We seek a crystal with a maximum zone-centre phonon frequency without LO shift of 690.8 cm⁻¹, within 20.0 cm⁻¹, among 9 crystals of four elements. Each candidate is calculated in turn with SevenNet-0, using SevenNet.

The table below lists the mean nearest-neighbour distance for each candidate. These values come from earlier calculations.

| candidate | structure | mean nearest-neighbour distance (Å) |
|---|---|---|
| ThCuAgS3 | Cmcm | 2.4768 |
| KZr2BiO6 | Pmm2 | 2.1687 |
| Zn3CdSeS3 | R3m | 2.4137 |
| Ti2GaCuO6 | R3 | 1.9219 |
| ZrHfNi6B | P4mm | 2.3061 |
| ScIn2Cu3O6 | C2/m | 1.9325 |
| LaCrPO | P4/nmm | 2.4262 |
| Ag2HgGeSe4 | I-42m | 2.5286 |
| Sc3InBN5 | R3m | 2.1496 |

In crystals of four elements, the maximum zone-centre phonon frequency without LO shift and the mean nearest-neighbour distance have mostly varied in opposite directions in earlier results. The search relies on this tendency when choosing candidates.

First, ZrHfNi6B is examined. Its maximum zone-centre phonon frequency without LO shift is 599.3 cm⁻¹.

The target lies above this value. The next crystal should have a smaller mean nearest-neighbour distance, and KZr2BiO6, at 2.1687 Å, is chosen. Its result is 697.2 cm⁻¹.

This is the crystal that was looked for. No further candidate needs to be examined.